A target mean nearest-neighbour distance among crystals that contain rhodium

Task: among 13 crystals that contain rhodium, find one whose mean nearest-neighbour distance is 2.6140 Å, within 0.0300 Å. The mean nearest-neighbour distance comes from PET-OMat-S calculations in UPET 0.3.1, done one at a time.

The known mean atomic masses of the candidates are listed below.

```
candidate           mean atomic mass (u)
RhSn (NiAs type)                   110.8
Al2RhIr (Heusler)                   87.3
Al6CoRhRu4 (P4mm)                   60.7
YRh2Si2 (I4/mmm)                    70.2
Ti2Al3RhRu4 (P4mm)                  68.4
Li2CoRhO4 (C2/m)                    30.0
Al4CuRh (I422)                      45.7
NbV5CoRh (Pmm2)                     63.7
CaRh2O6 (P-31m)                     38.0
Co11Rh (Pmm2)                       62.6
Al2CoRh (P4/mmm)                    54.0
Rh3Mo (P6_3/mmc)                   101.2
RhRu5 (P-3m1)                      101.4
```

Among crystals that contain rhodium, a higher mean atomic mass mostly goes with a larger mean nearest-neighbour distance, according to earlier results. The search uses this as a guide.

Li2CoRhO4 is calculated first. The result is 2.0055 Å. The result is below the target. A crystal with a higher mean atomic mass is next, RhRu5 at 101.4 u, and it gives 2.6461 Å. By a linear estimate from the last two results, the target lies near a mean atomic mass of 97.8 u. The closest candidate left is Rh3Mo (101.2 u). It gives 2.6967 Å. Contrary to the rule of thumb, Rh3Mo takes the value away from the target. So the mean atomic mass does not settle everything. The search proceeds. Since the value is too high, Al2RhIr is chosen next for its lower mean atomic mass, 87.3 u. It gives 2.6055 Å. The result meets the target value 2.6140 Å. This crystal is the one sought, found after four runs.